# Finding the share of Si replaced by Ge that gives SiC (P6_3mc) the wanted lattice parameter a

The task here is to find the share of Si replaced by Ge at which SiC (P6_3mc) has a lattice parameter a of 3.15 Å, allowing 0.01 Å either way. The calculations use r2SCAN in the unnamed plane-wave code. For this question, I am limited to 0, 25, 50, 75 and 100 %.

At 25 % the calculation gives 3.11 Å. The value so far is too low, but I do not yet know which way to go. A second run at 75 % gives 3.19 Å. Fitting a straight line through the two latest runs, I estimate 50 %. At 50 %, the closest setting available, the value is 3.15 Å. This result lies within the tolerance of the target value, so no further run is needed.